### Selecting the strain along [1-100] under uniaxial stress for a given density in Ge5SnN8 (R-3m)

This section seeks the strain along [1-100] under uniaxial stress for which Ge5SnN8 (R-3m) attains a density of 6.463 g/cm³, allowing a deviation of 0.006 g/cm³. The density is calculated with PBE using VASP. Runs were possible at -1, 0, +1 and +2 % only, and the discussion below is confined to these settings.

The search begins at +2 %, where the result is 6.425 g/cm³.

At +1 %, the calculation gives 6.463 g/cm³. This setting was selected because the preceding value was too low and because stretching a crystal usually lowers its density. This lies within the tolerance, and the search therefore ends after two runs.